Let us ask at what pressure the product of resistivity and mean free path of Y (hcp) equals 8.87 ×10⁻¹⁶ Ω m², allowing a tolerance of 0.05 ×10⁻¹⁶ Ω m². The answer comes from calculations with BLYP, made in VASP. The geometry of each crystal comes from an earlier relaxation with PBEsol, which is a different method from the one used here. Only a discrete set of settings can be examined here, namely 0, 1.5, 3 and 4.5 GPa.

Starting at 0 GPa, we find 9.50 ×10⁻¹⁶ Ω m². A value that is too high at the very edge of the range leaves only one side to search. Of the settings on that side, 3 GPa comes next. It gives 8.77 ×10⁻¹⁶ Ω m². With the target between the values at 0 GPa and 3 GPa, the next step is 1.5 GPa, lying between these two. It yields 9.03 ×10⁻¹⁶ Ω m². Between the results for 1.5 GPa and 3 GPa, which are neighbours among the available settings, lies the target of 8.87 ×10⁻¹⁶ Ω m². Neither result falls within the tolerance, so no setting satisfies the search. The nearer is 3 GPa, giving 8.77 ×10⁻¹⁶ Ω m², and a straight line between the two results would reach the target at about 2.4 GPa.